Which of 14 crystals of three elements has an effective hole mass of 1.34 mₑ, within 0.04 mₑ? The effective hole mass is calculated with r2SCAN in VASP, one candidate at a time.

The table below lists the band gap of every candidate, taken from earlier calculations.

| candidate | structure | band gap (eV) |
|---|---|---|
| MgCd3S4 | Amm2 | 1.984 |
| Zn6Te5O | P31m | 0.440 |
| Be4HgTe5 | I-4 | 2.092 |
| Ca3SeS2 | P-6m2 | 2.325 |
| Si3Ge3N8 | Pm | 3.867 |
| B2SeC | I-42d | 1.060 |
| Pb2TeO5 | C2/m | 1.976 |
| Hf3N2O3 | Cmcm | 3.792 |
| BaBrF | P4/nmm | 5.407 |
| NbCoSi | half-Heusler | 1.077 |
| BiPS4 | Cmcm | 1.518 |
| Ge3SnO8 | P2/m | 2.007 |
| YAl4N5 | I4/mmm | 1.171 |
| GaInS2 | R3m | 0.683 |

Earlier results show a trend for crystals of three elements. Those whose band gap is larger mostly have a larger effective hole mass, and this guides the selection.

First, NbCoSi is calculated. Its effective hole mass is 0.55 mₑ.

To bring the value up, Hf3N2O3 is chosen for its larger band gap of 3.792 eV. It yields 0.99 mₑ.

Below target, so the search moves to BaBrF, with a larger band gap (5.407 eV), and obtains 1.33 mₑ.

The search therefore ends: this is the crystal sought.